For GeSnO4 (Pnc2), the biaxial strain in the (001) plane is changed until the in-plane stress comes to −15.12 GPa, within 1.00 GPa. Method: rigid-ion Morse. Program: LAMMPS. Runs are available only at -3, -1.5, +1.5 and +3 %.

At +1.5 %, the first run gives 6.79 GPa. The value so far is too high. Since more stretching needs more tensile stress, the next setting is −1.5 %. It gives −7.18 GPa. A straight line through the two latest runs meets the target at about −3.2 %. At −3 %, the nearest setting, the run gives −14.65 GPa. That is close enough to −15.12 GPa. Search done after three runs.